**Screening of crystals that contain lead for a set band gap**

This search looks among 13 crystals that contain lead for a band gap of 0.820 eV, within 0.100 eV, calculating one candidate at a time with PBE in Quantum ESPRESSO 7.5.

Values of the formation energy from earlier calculations are collected below for all candidates.

<table>
<tr><th>candidate</th><th>formation energy (eV/atom)</th></tr>
<tr><td>PbF2 (Pnma)</td><td>-2.36</td></tr>
<tr><td>CoCuRePb (F-43m)</td><td>0.82</td></tr>
<tr><td>Zn3PbS4 (R3m)</td><td>-0.65</td></tr>
<tr><td>Ge11Pb (P3m1)</td><td>0.09</td></tr>
<tr><td>Sr2Pb3 (P4/mbm)</td><td>-0.46</td></tr>
<tr><td>HfTiPb2O6 (Pmm2)</td><td>-2.43</td></tr>
<tr><td>Pb6SeS5 (P2/m)</td><td>-0.56</td></tr>
<tr><td>Ba2PbP2 (P-4m2)</td><td>-0.61</td></tr>
<tr><td>Sr2Hf2Pb2Bi (Cc)</td><td>-0.24</td></tr>
<tr><td>CdPbTe2 (P3m1)</td><td>-0.32</td></tr>
<tr><td>CaHfTiPbO6 (P-42c)</td><td>-2.81</td></tr>
<tr><td>Pb4TeS3 (C2/m)</td><td>-0.49</td></tr>
<tr><td>Pb2SeS (P4/mmm)</td><td>-0.56</td></tr>
</table>

In earlier results for crystals that contain lead, crystals with a higher formation energy mostly show a smaller band gap, and the candidates are chosen accordingly.

1. First, CoCuRePb is calculated, giving 0.000 eV.
2. Ge11Pb follows, as its formation energy of 0.09 eV/atom is lower and the last result was too low. The result is 0.000 eV.
3. Too low. Next comes Pb6SeS5, whose formation energy is lower at -0.56 eV/atom, and it gives 0.444 eV.
4. Since the result is too low, Zn3PbS4 is chosen for its lower formation energy (-0.65 eV/atom). It gives 0.878 eV.

The search is complete, since this crystal's result is within the tolerance.